The task is to find the biaxial strain in the (001) plane at which the volume per atom of AlCu (P4/mmm) reaches 13.19 Å³, within 0.01 Å³. Calculations with PBEsol in VASP answer it. Settings are fixed in advance. They are 0, +0.75, +1.5 and +2.25 %, and runs are possible at these only.

The opening run uses 0 %. It yields 13.03 Å³.

The value so far is too low. It is known that stretching a crystal usually gives it more volume. The next setting is therefore +1.5 %. It gives 13.19 Å³. That is close enough to 13.19 Å³. No further runs are needed.